At which biaxial strain in the (0001) plane does the band gap of MoS2 (P6_3/mmc) come to 0.755 eV, within 0.006 eV? I settle this with PBE+D3(BJ) calculations in VASP 6.6.1. I can run the calculations only at the following settings: -1, 0, +1 and +2 %.

I start at 0 %. The result is 0.780 eV. With the value above the target and only one run done, I probe at −1 %. The result is 0.801 eV. From a straight line through the last two results, I expect the target near +1.2 %. At +1 %, the nearest setting I can use, the result is 0.758 eV. This is within the tolerance, so I stop here.